**A target effective hole mass among crystals of four elements**

We searched 13 crystals of four elements for an effective hole mass of 1.968 mₑ (tolerance 0.050 mₑ), calculating one candidate after another with PBEsol in the unnamed plane-wave code.

For each candidate, the band gap from earlier calculations is as follows:

```
candidate            band gap (eV)
MgZnCd2Te4 (I-4)               1.2
Al2GaAg3Se6 (C2)               0.4
Zn2Cd4Te3S3 (C2)               0.6
Al3SbAsP (P3m1)                0.4
Al3AuAs2Se2 (P-4m2)            0.4
Al5InAs3P3 (Pm)                1.2
ZnPbSeS (R3m)                  0.8
Zn4TeSe2S (Pm)                 0.9
LaYTa2O8 (C2)                  4.0
SrMg2AsP (P4mm)                1.5
Mg2GeSnAs4 (I-4)               0.6
LaBi2ClO4 (P4/mmm)             1.2
NaLaZr2O6 (Amm2)               3.4
```

The choice is guided by earlier results for crystals of four elements: in these, a larger band gap usually comes with a larger effective hole mass.

1. The search starts with LaBi2ClO4, giving 0.987 mₑ.
2. Since the value falls short, we chose NaLaZr2O6, with a larger band gap of 3.4 eV, and obtained 1.458 mₑ.
3. That is too low, so next is a crystal with a larger band gap: LaYTa2O8, at 4.0 eV. It gives 2.002 mₑ.

LaYTa2O8 meets the target with 2.002 mₑ, after three runs.